Share of Te replaced by Se and the Young's modulus of CaTe (rock salt)

The task is to find the share of Te replaced by Se at which the Young's modulus of CaTe (rock salt) reaches 81.58 GPa, within 1.00 GPa. LDA calculations in CP2K provide the answer. The available runs cover 0, 25, 50, 75 and 100 % and no settings in between.

Starting at 75 %, the result is 87.31 GPa. Too high. Since one point does not fix the direction, a second run at 25 % follows and yields 76.08 GPa. A linear estimate from the last two results points to roughly 49 %, so the next run goes to 50 %, the closest available setting, and returns 81.03 GPa. That result meets the tolerance, and the search ends after three runs.